Which of the 8 crystals that contain phosphorus has a Debye temperature of 373.56 K, within 4.00 K? We calculate the Debye temperature of one candidate after another with PBEsol in the unnamed plane-wave code. Each candidate has already had its mean nearest-neighbour distance calculated, and these earlier results are summarised below.

```
candidate          mean nearest-neighbour distance (Å)
In5AsP3N (R3m)                                   2.436
Ga2InP3 (I-4m2)                                  2.395
Ga4SbAsP2 (Cm)                                   2.399
SrCaCd4P4 (C2/m)                                 2.680
Al2Ga3In2BP8 (Pm)                                2.289
In4SbAsP2 (I-42m)                                2.610
Ga3As2P (P3m1)                                   2.400
GaIn3AsP3 (Pm)                                   2.468
```

To decide which candidate to try, we rely on earlier results for crystals that contain phosphorus, in which those with a larger mean nearest-neighbour distance mostly have a lower Debye temperature.

Beginning with Al2Ga3In2BP8, we find a Debye temperature of 424.08 K. Since the result is above the target, we turn to a crystal with a larger mean nearest-neighbour distance, namely Ga4SbAsP2 (2.399 Å). It gives 346.91 K. The linear estimate from the last two results is a mean nearest-neighbour distance of roughly 2.361 Å. Among those left, Ga2InP3, at 2.395 Å, is nearest, and its calculation gives 374.02 K. The search is thus finished after three runs, since this crystal is the one we set out to find.